Which of 11 films that contain zinc has an ionisation energy of 3.8 eV, within 0.1 eV? You calculate the ionisation energy for one candidate at a time with r2SCAN in the unnamed plane-wave code. Before these calculations, another method, PBE, relaxed the structures.

The following table shows, for each candidate, the band gap that earlier calculations report.

| candidate | crystal structure | film | band gap (eV) |
|---|---|---|---|
| Zn3CdS4(11-20) | P3m1 | 9.8 Å | 2.623 |
| Zn4CdO5(10-10) | – | 14 Å, Cd at the surface | 0.792 |
| MgZn3O4(11-20) | R-3m | 6.1 Å | 0.929 |
| MgZn4O5(10-10) | – | 14 Å, Mg at the surface | 1.513 |
| Mg2ZnO3(001) | Immm | 13.6 Å | 1.978 |
| Ca2Zn3SnSb4(10-11) | – | 14 Å, Sn at the surface | 0.658 |
| MgZn2O3(010) | – | 15 Å, Zn at the surface | 2.015 |
| Ca2MgZn3Sb4(10-11) | – | 14 Å, Mg at the surface | 0.778 |
| MgZn3CdGeO6(10-10) | – | 10 Å, Ge at the surface | 1.631 |
| Mg3Zn4Cd2O9(010) | – | 15 Å, Cd at the surface | 1.296 |
| ZnO(10-10) | – | 14 Å, Zn at the surface | 1.208 |

Past results for films that contain zinc guide the search. In these crystals a larger band gap mostly means a higher ionisation energy. The search begins with MgZn3O4(11-20). The calculation yields an ionisation energy of 5.3 eV. Since the value exceeds the target, Ca2Zn3SnSb4(10-11) comes next, with a smaller band gap of 0.658 eV. It gives 3.9 eV. Ca2Zn3SnSb4(10-11) meets the target with 3.9 eV, after two runs.